For a set of 10 crystals that contain niobium, the task is to find one with a density of 11.4 g/cm³, within 0.3 g/cm³. Candidates are calculated one by one with PBEsol in the unnamed plane-wave code. The mean atomic mass is already known for each candidate and is listed in the table below.

| candidate | structure | mean atomic mass (u) |
|---|---|---|
| HfNb2C | P6_3/mmc | 94.08 |
| ErNbC2 | R-3m | 71.05 |
| TiTa2NbN4 | Pmm2 | 69.84 |
| HfTa2Nb3N6 | Amm2 | 75.26 |
| Nb2Si2CN | P4mm | 44.67 |
| Ta2NbRu3 | P4/mmm | 126.34 |
| NbGaCl6 | R-3 | 46.92 |
| Ta2NbN3 | P-6 | 82.80 |
| NbPO4 | Cmmm | 31.31 |
| TaNb2MoC2 | P3m1 | 81.12 |

Earlier results for crystals that contain niobium show that those with a higher mean atomic mass mostly have a higher density. This was used to guide the choice of the next candidate. The first candidate is NbPO4, and its density comes out as 5.5 g/cm³. Since the value is too low, the next candidate is Ta2NbN3, with a higher mean atomic mass of 82.80 u. Its result is 12.2 g/cm³. From a straight line through the last two results, the target should lie at a mean atomic mass of about 76.65 u. HfTa2Nb3N6, at 75.26 u, is the nearest of those left and gives 11.8 g/cm³. A straight line through the last two results puts the target at a mean atomic mass of about 67.72 u. Of the remaining candidates, TiTa2NbN4 comes nearest (69.84 u), and it gives 11.2 g/cm³. This is within the tolerance, and the search ended after four runs with this crystal.